### Searching crystals of space group P1 for a given formation energy

In this exercise I search 10 crystals of space group P1 for a formation energy of -0.421 eV/atom, within 0.090 eV/atom, calculating one candidate at a time with r2SCAN in the unnamed plane-wave code.

Here is the mean nearest-neighbour distance of each candidate, as known from previous calculations.

| candidate | mean nearest-neighbour distance (Å) |
|---|---|
| MgZnSn6O8 | 2.0897 |
| Si2GeSnO8 | 1.6754 |
| Al4Ga2SbAs3P2 | 2.4163 |
| Zn3Be3Te4Se2 | 2.3868 |
| Al3Ga3As4P2 | 2.3992 |
| AlAgSiTe3Se | 2.4794 |
| Al4Ga4Si3GeO20 | 1.7288 |
| Zr3HfO8 | 2.0664 |
| Al2GaInSbAs3 | 2.4993 |
| GaAg2BTe3Se | 2.3634 |

I choose the candidates using a trend from earlier results: among crystals of space group P1, the formation energy is mostly higher where the mean nearest-neighbour distance is larger.

My first calculation is for Zr3HfO8, which gives -3.743 eV/atom. Too low. The next candidate should have a larger mean nearest-neighbour distance, so I pick Al2GaInSbAs3 (2.4993 Å), which gives -0.429 eV/atom. So this crystal is the one I wanted, and I stop here.